At which biaxial strain in the (0001) plane does Ti2NbCN2 (P-3m1) have a density of 6.73 g/cm³, within 0.02 g/cm³? To find out, we run PBEsol calculations in Quantum ESPRESSO at several settings. Here the available settings are -4.5, -3, -1.5 and 0 %, and results exist for no others.

At 0 %, the first run gives a value of 6.39 g/cm³. As the value we have is too low, we use the fact that stretching a crystal usually lowers its density to decide where to go next. This points to -1.5 %, for which the calculation gives 6.50 g/cm³. A straight line through the last two runs reaches the target at about -4.6 %. The nearest available setting is -4.5 %, which gives 6.73 g/cm³. That is close enough to the target, and the search is complete after three runs.